Finding the biaxial strain in the (0001) plane that gives a target maximum zone-centre phonon frequency without LO shift for LaAlO3 (R-3c)

Calculations with PET-OMat-S+D3(BJ) in UPET were used to find the biaxial strain in the (0001) plane at which the maximum zone-centre phonon frequency without LO shift of LaAlO3 (R-3c) is 736.4 cm⁻¹, within 3.0 cm⁻¹. There are no runs outside 0, +1, +2 and +3 %, so intermediate settings cannot be checked.

The initial calculation at 0 % gives 752.7 cm⁻¹. Too high at the extreme setting means the remaining settings are all on one side. The next run uses +1 % and returns 734.8 cm⁻¹. That is within the tolerance of the target, so the search stops here after two runs.